# Searching crystals of three elements for a target maximum zone-centre phonon frequency without LO shift

Target: a maximum zone-centre phonon frequency without LO shift of 254.56 cm⁻¹ ± 30.00 cm⁻¹, among 11 crystals of three elements. Each maximum zone-centre phonon frequency without LO shift is calculated individually with PET-OMAD-S in UPET 0.3.1.

For each candidate, the mean nearest-neighbour distance is already known from previous calculations:

<table>
<tr><th>candidate</th><th>structure</th><th>mean nearest-neighbour distance (Å)</th></tr>
<tr><td>BaAl2C2</td><td>P-3m1</td><td>2.2776</td></tr>
<tr><td>ZrTaAl2</td><td>P4/mmm</td><td>2.8993</td></tr>
<tr><td>Ca2CdH6</td><td>I4/mmm</td><td>2.0694</td></tr>
<tr><td>YPd2Sn</td><td>Heusler</td><td>2.8968</td></tr>
<tr><td>ZrSn3Te8</td><td>R-3m</td><td>2.9116</td></tr>
<tr><td>NbWSi4</td><td>C2/m</td><td>2.6292</td></tr>
<tr><td>CoSbS</td><td>P2_13</td><td>2.3571</td></tr>
<tr><td>TaNbIr6</td><td>P-6m2</td><td>2.7211</td></tr>
<tr><td>CrSnO5</td><td>Pm</td><td>1.7859</td></tr>
<tr><td>Sr6SnO8</td><td>Fm-3m</td><td>2.3419</td></tr>
<tr><td>Pb4Se3S</td><td>P4/mmm</td><td>2.9988</td></tr>
</table>

Earlier results for crystals of three elements show that those with a larger mean nearest-neighbour distance mostly have a lower maximum zone-centre phonon frequency without LO shift. This guides the choice of the next candidate.

For CrSnO5, the first candidate, the calculated maximum zone-centre phonon frequency without LO shift is 956.50 cm⁻¹. Since the value is too high, we choose NbWSi4, whose mean nearest-neighbour distance is larger at 2.6292 Å. The result is 380.81 cm⁻¹. Joining the last two results by a straight line gives a mean nearest-neighbour distance of about 2.8141 Å. YPd2Sn, with 2.8968 Å, is nearest among those left and yields 173.80 cm⁻¹. A straight line through the last two results puts the target at a mean nearest-neighbour distance of about 2.7924 Å. Of the remaining candidates, TaNbIr6 comes nearest (2.7211 Å) and gives 217.44 cm⁻¹. Status: no hit. The results collected so far and the search rule narrow the mean nearest-neighbour distance of the wanted crystal to between 2.6292 Å and 2.7211 Å. None of the candidates not yet run lies inside this window. The closest value was 217.44 cm⁻¹, for TaNbIr6.